## Search over thickness of a film with (11-20) faces for a given mean nearest-neighbour distance of SrAlGe (P-6m2)

Using UPET with PET-MAD-S 1.6, a series of runs is made to locate the thickness of a film with (11-20) faces at which the mean nearest-neighbour distance of SrAlGe (P-6m2) matches 2.7769 Å to within 0.0020 Å. It should be borne in mind that the workflow permits runs at 4.3, 6.5, 8.7 and 10.8 Å alone.

The search begins at 4.3 Å, where the value is 2.7384 Å. Next is 6.5 Å, which gives 2.7628 Å. It was chosen because the first run, at an extreme of the range, gave a value below the target, so only one side of the range was left to search. Still short of the target, though heading the right way, so the next run goes on to 10.8 Å. The result is 2.7816 Å. The runs at 6.5 Å and 10.8 Å now bracket the target. A run at the intermediate setting 8.7 Å gives 2.7767 Å. The result is within tolerance, which concludes the search.